The biaxial strain in the (001) plane at which the minimum direct gap of ZrSi2SnO8 (Immm) comes to 2.404 eV, within 0.050 eV, is sought. Calculations were performed with PBEsol in Quantum ESPRESSO. No settings other than -4.5, -3, -1.5 and 0 % were considered in the calculations.

The value obtained in the first run, at −4.5 %, is 3.359 eV. A value that was too high was obtained in the first run, which used one of the two extreme settings. The remaining candidates all lay on one side, and −1.5 % was taken next. The result was 2.750 eV.

A straight line through the last two runs reaches the target at about +0.2 %. The nearest available setting is 0 %, which gives 2.420 eV. This value lies within the tolerance, so the search was concluded after three runs.

For reference, all runs are collected below in the order in which they were performed.

| strain (%) | minimum direct gap (eV) |
|---|---|
| −4.5 | 3.359 |
| −1.5 | 2.750 |
| 0 | 2.420 |